Task: find the biaxial strain in the (100) plane that brings the effective hole mass of W4SeS7 (Cm) to 0.699 mₑ (tolerance 0.007 mₑ). Method: PBE, program: CP2K 2026.2. The crystal structures had been relaxed with PBE+D3(BJ) beforehand. Admissible settings: -2.4, -1.6, -0.8 and 0 %. No intermediate values can be computed.

The search begins at -0.8 %, where the value is 0.679 mₑ. Too low. To find the direction, a second run follows at 0 %, with the result 0.647 mₑ. From the last two runs, a straight line puts the target near -1.30 %. Taking the closest setting, -1.6 %, gives 0.716 mₑ. Result: no setting is within the tolerance. The target 0.699 mₑ is bracketed by the neighbours -1.6 % and -0.8 %, but both miss it. Closest: -1.6 %, with 0.716 mₑ. Linear estimate for the target: about -1.23 %.